A crystal with the wanted density of states near the Fermi level among crystals with the cubic perovskite structure

We look for a crystal among 9 crystals with the cubic perovskite structure with a density of states near the Fermi level of 0.26 states/eV per atom, to within 0.03 states/eV per atom. Each run covers one candidate, with PBEsol in GPAW 26.7.0. The crystal structures were relaxed beforehand with PBE. The mean atomic mass is available for all candidates:

| candidate | mean atomic mass (u) |
|---|---|
| SrCoO3 | 38.91 |
| RbNbF3 | 47.07 |
| KBiO3 | 59.21 |
| SrNbO3 | 45.70 |
| CaOsS3 | 65.30 |
| SrRuO3 | 47.34 |
| AlInO3 | 37.96 |
| LaCoO3 | 49.17 |
| YTiO3 | 36.95 |

Earlier results show that for crystals with the cubic perovskite structure the mean atomic mass and the density of states near the Fermi level mostly rise together: a higher mean atomic mass, a higher density of states near the Fermi level. The choice follows this rule.

The first candidate is RbNbF3, with a density of states near the Fermi level of 1.23 states/eV per atom.

Above target. The next candidate, AlInO3, has a lower mean atomic mass of 37.96 u and gives 0.28 states/eV per atom.

That matches the target of 0.26 states/eV per atom, so this crystal is the one sought. The search ends after two runs.